Using PBE in VASP 6.6.1, I looked for the biaxial strain in the (0001) plane at which the volume per atom of Al2SbP (R3m) equals 25.64 Å³ to within 0.04 Å³. I could only run the calculations at -1, -0.5, 0, +0.5 and +1 %, so the answer has to come from those settings.

I began with 0 %, which gives 25.27 Å³.

So far the value was too low. It is well established that stretching a crystal usually gives it more volume, so the next setting to try was +1 %, and it gave 25.65 Å³. Since this is within the tolerance, there was no need for another run.